Tuning the density of ScInN2 (R3m) by pressure

We run SIESTA with vdW-DF-cx at several values of the pressure until the density of ScInN2 (R3m) lies within 0.02 g/cm³ of 5.52 g/cm³. We restrict the calculations to the settings 0, 2.5, 5 and 10 GPa, since the setup admits no others.

We start at 0 GPa and obtain 5.16 g/cm³.

So far the value is too low. We know that pressure raises the density. The next run therefore uses 5 GPa and returns 5.34 g/cm³.

A linear estimate from the last two runs places the target near 10.0 GPa. We run at 10 GPa, the closest setting available, and obtain 5.51 g/cm³.

That meets the tolerance, so no further run is needed.